**The volume per atom of ReWMo2S8 (Cm) as the strain along [010] under uniaxial stress is varied**

The aim was a volume per atom of 16.915 Å³ for ReWMo2S8 (Cm), within 0.020 Å³, by varying the strain along [010] under uniaxial stress. Calculations used PBE+D3(BJ) in VASP 6.6.1. Only -4.5, -3, -1.5 and 0 % are available as settings for the runs.

Starting at 0 %, we obtain 17.221 Å³. The current result is too high. Because stretching a crystal usually gives it more volume, the search moved to -3 %, which gave 16.921 Å³. The target was 16.915 Å³, and this result is within the tolerance. The search ended after two runs.